**Looking for a target ionisation energy among films with (010) faces**

Which of these 14 films with (010) faces has an ionisation energy of 5.15 eV, within 0.06 eV? We'll check them one by one, using r2SCAN in the unnamed plane-wave code. The geometries here were relaxed with PBEsol first. These calculations used them as they were.

Earlier calculations gave the band gap for every candidate. The table lists them.

| candidate | crystal structure | film | band gap (eV) |
|---|---|---|---|
| Ga3AlN4(010) | Cm | 7.9 Å | 2.385 |
| Mg5Se2S3(010) | Cm | 6.1 Å | 3.399 |
| Na2MnCl4(010) | Pbam | 17.6 Å | 3.101 |
| Si3GeC(010) | Cm | 3.5 Å | 1.005 |
| SiGe(010) | C2/c | 11.8 Å, H-capped | 1.187 |
| Ga3InSbAs3(010) | Cm | 10.4 Å | 0.917 |
| Cs3Rb3IBr2Cl3(010) | Cmm2 | 8.7 Å | 4.610 |
| SrTaNO2(010) | Pmc2_1 | 17.2 Å | 1.973 |
| NbAlO4(010) | Pnc2 | 6.9 Å | 3.236 |
| AlBP2(010) | Cm | 6.6 Å | 1.072 |
| MgZn3O4(010) | Cm | 6.5 Å | 2.282 |
| GeSn4Te2S3(010) | R3m | 8.3 Å | 0.984 |
| Si5Ge3C2(010) | Cm | 7.1 Å | 0.302 |
| In2Ag3BiO6(010) | C2/m | 10.2 Å | 1.836 |

For films with (010) faces, a larger band gap mostly goes with a higher ionisation energy. That is what earlier results show. So it guides our choice. First candidate: SiGe(010). Result: 4.62 eV. The value is too low, so we move to a larger band gap. We take SrTaNO2(010) (1.973 eV) and get 5.71 eV. Draw a straight line through the last two results. Target at a band gap of about 1.569 eV. So we take In2Ag3BiO6(010), whose band gap is 1.836 eV. That gives 5.18 eV. Good. This is the crystal we wanted.